## A crystal with a given band gap among crystals of space group P-42m

Goal: a band gap of 1.1 eV ± 0.1 eV among 11 crystals of space group P-42m. Candidates are calculated one by one (r2SCAN, GPAW). Formation energy for each candidate, from earlier calculations:

\begin{tabular}{lr}
\hline
candidate & formation energy (eV/atom) \\
\hline
Al2GaInN4 & -0.914 \\
LiMgPdSn & -0.538 \\
Zn3Sn3As4 & 0.174 \\
GeSnPb6 & 0.167 \\
Al4Bi2SbAs & -0.197 \\
Cu2HgI4 & -0.423 \\
NaAgO & -0.667 \\
BaCa3Zr4O12 & -3.533 \\
ZrHf2MoO8 & -3.290 \\
CaZn6CdS8 & -1.079 \\
YAl2GaN4 & -1.185 \\
\hline
\end{tabular}

In earlier results for crystals of space group P-42m, formation energies and band gaps mostly move in opposite directions, a higher formation energy going with a smaller band gap. This guides the choice.

The first candidate is BaCa3Zr4O12, with a band gap of 4.3 eV. To come down, the search turns to a higher formation energy: LiMgPdSn (formation energy -0.538 eV/atom) yields 0.0 eV. A straight line through the last two results puts the target at a formation energy of about -1.304 eV/atom. Nearest among those left is YAl2GaN4 (-1.185 eV/atom), which gives 2.3 eV. By a straight line through the last two results, the target lies at a formation energy of about -0.847 eV/atom, so Al2GaInN4 (-0.914 eV/atom) is next: 2.4 eV. Against the rule of thumb, Al2GaInN4 lands further from the target. Formation energy alone does not decide, and the search goes on. To come down, the search turns to a higher formation energy: NaAgO (formation energy -0.667 eV/atom) yields 1.0 eV. This crystal is therefore the answer, found after five runs.